**Choosing among crystals of space group Pm-3m to match a set linear thermal expansion coefficient at 300 K**

We want to find, among 10 crystals of space group Pm-3m, one with a linear thermal expansion coefficient at 300 K of 39.09 ×10⁻⁶/K, give or take 1.00 ×10⁻⁶/K. Candidates are calculated one after another with PBEsol in VASP.

The shear modulus of each candidate is already known from earlier calculations and is listed below.

<table>
<tr><th>candidate</th><th>shear modulus (GPa)</th></tr>
<tr><td>Zr4C3N</td><td>183</td></tr>
<tr><td>K8TeSe3</td><td>8</td></tr>
<tr><td>Ca3PbS4</td><td>37</td></tr>
<tr><td>Cs3RbCl4</td><td>7</td></tr>
<tr><td>Cs3RbF4</td><td>12</td></tr>
<tr><td>SrCa3F8</td><td>39</td></tr>
<tr><td>K4BrCl3</td><td>9</td></tr>
<tr><td>Ba4TeS3</td><td>23</td></tr>
<tr><td>Li3BrO</td><td>39</td></tr>
<tr><td>Sn3PbTe4</td><td>30</td></tr>
</table>

Previous results for crystals of space group Pm-3m point to a trend: a higher shear modulus mostly comes with a smaller linear thermal expansion coefficient at 300 K. The search follows this trend. The first candidate is Zr4C3N, and its linear thermal expansion coefficient at 300 K comes out as 5.77 ×10⁻⁶/K. Since the value is too low, a crystal with a lower shear modulus comes next. That is Ba4TeS3, at 23 GPa, and it yields 15.76 ×10⁻⁶/K. This is below the target, so we move to a crystal with a lower shear modulus, namely Cs3RbCl4 (7 GPa), which gives 38.14 ×10⁻⁶/K. This is the crystal we were looking for, so the search ends here.